### Control of the biaxial strain in the (0001) plane to set the minimum direct gap of MoSeS (P-6m2)

Objective: the biaxial strain in the (0001) plane at which MoSeS (P-6m2) has a minimum direct gap of 1.06 eV, to within 0.03 eV. Method: LDA as implemented in GPAW 26.7.0. Calculations are available only at the following settings: -2, -1, 0, +1 and +2 %.

The search starts at 0 %, giving 0.95 eV. Since the value is too low and its dependence on the setting is unknown, a second point at +1 % is calculated: 0.83 eV. From a straight line through the last two runs, the target lies at about −0.9 %. The run at −1 %, the closest available setting, gives 1.08 eV. This meets the target of 1.06 eV within tolerance, and the search stops.